The task is to find, among 10 crystals of space group Cmcm, a crystal with a maximum zone-centre phonon frequency without LO shift of 3723.7 cm⁻¹, give or take 40.0 cm⁻¹. Calculations with PET-OMat-S, carried out in UPET, are made for one candidate after another. Each candidate's volume per atom is available from earlier calculations, and the table that follows sets these values side by side.

\begin{tabular}{lr}
\hline
candidate & volume per atom (Å³) \\
\hline
ZrCuAgS3 & 18.77 \\
K4As3 & 34.19 \\
K4Bi3 & 44.18 \\
ScCrGe2 & 18.13 \\
NaHO & 11.26 \\
Fe2Ni & 11.45 \\
Li2AgSb & 20.77 \\
NiHS2 & 14.33 \\
K4Sb3 & 41.34 \\
BaNiSeO & 21.42 \\
\hline
\end{tabular}

The choice of candidates is guided by what earlier results show for crystals of space group Cmcm, namely that those with a larger volume per atom mostly have a lower maximum zone-centre phonon frequency without LO shift.

Taking NiHS2 first, we obtain 1067.0 cm⁻¹. That result is too low, so a crystal with a smaller volume per atom comes next: NaHO, whose volume per atom is 11.26 Å³. It gives 3723.2 cm⁻¹. Because this result meets the target of 3723.7 cm⁻¹ within the tolerance, this crystal is the one the search was after.